Calculations with PBEsol in VASP were used to find the biaxial strain in the (001) plane that brings the volume per atom of FeAs (Pnma) to 13.393 Å³ within 0.050 Å³. The computed settings are restricted to -3, -1.5, 0, +1.5 and +3 %.

At 0 %, the first calculation yields 12.910 Å³.

Because stretching a crystal usually gives it more volume and the present value is too low, setting +3 % was taken next. It gave 13.384 Å³.

The deviation from the target of 13.393 Å³ is within the tolerance, and the search ends after two runs.